Here we search among 8 crystals of space group Pm that contain chlorine for a crystal with a lattice parameter b of 4.052 Å, give or take 0.070 Å. Each candidate is calculated separately with PBE+D3(BJ) in CP2K 2026.2.

The following table lists the candidates together with their mean atomic mass, which is already known.

| candidate | mean atomic mass (u) |
|---|---|
| Bi4S4ICl3 | 99.8 |
| Rb3KCl2F2 | 50.5 |
| BaSrIClF2 | 70.9 |
| Ba4Cl5F3 | 65.3 |
| BaPbIClF2 | 90.8 |
| RbK3Cl2F2 | 39.0 |
| Ba2SrPbI2Cl2F4 | 80.8 |
| Bi4S4I3Cl | 115.0 |

Earlier results for crystals of space group Pm that contain chlorine show that those with a higher mean atomic mass mostly have a smaller lattice parameter b, and we can use this to guide our choice. Our first choice is BaSrIClF2. Its lattice parameter b turns out to be 4.362 Å. Since the result is too high, the next candidate should have a higher mean atomic mass. Ba2SrPbI2Cl2F4, at 80.8 u, gives 4.347 Å. To bring the value down toward the target, we pick a crystal with a higher mean atomic mass, namely BaPbIClF2 with 90.8 u. It yields 4.363 Å. The rule of thumb did not work for BaPbIClF2, whose result lies further from the target. The mean atomic mass is evidently not the whole story, and we keep searching. Since the result is too high, the next candidate should have a higher mean atomic mass. Bi4S4ICl3, at 99.8 u, gives 4.071 Å. Bi4S4ICl3 meets the target with 4.071 Å, so the search ends after four runs.